My goal was a transverse strain of 0.44 % for ScN (rock salt), within 0.05 %, by adjusting the strain along [110] under uniaxial stress. I did the calculations in Quantum ESPRESSO 7.5 at the PBEsol level. Of all the settings, only -2.4, -1.2, +1.2 and +2.4 % are open to me for runs.

The first calculation was at -1.2 %. It came out at 0.23 %. The value so far was too low. Since a crystal that is stretched in one direction usually shrinks across it, I knew which side to go to, and the next run at -2.4 % gave 0.46 %. That falls within the tolerance, so I did not need further runs. It took two runs in all.